The question is at which biaxial strain in the (001) plane the band gap of Al2GaN3 (I-4m2) reaches 4.472 eV, within 0.010 eV. We answer it with HSE06@PBE calculations in GPAW. Structural relaxation was done separately, with PBEsol, ahead of the calculations reported here. Only the settings -3, -2, -1 and 0 % can be used here, so any value in between has to be judged from these runs.

A first calculation at 0 % returns 4.527 eV. Starting from an extreme setting, the first result was too high. Settings on that side are exhausted by definition, so we move inward to −2 %. The result there is 4.403 eV. A linear estimate from the last two runs puts the target near −0.9 %. We run at −1 %, the closest available setting, and get 4.467 eV. With 4.467 eV at −1 %, the value is close enough to 4.472 eV, and the search ends.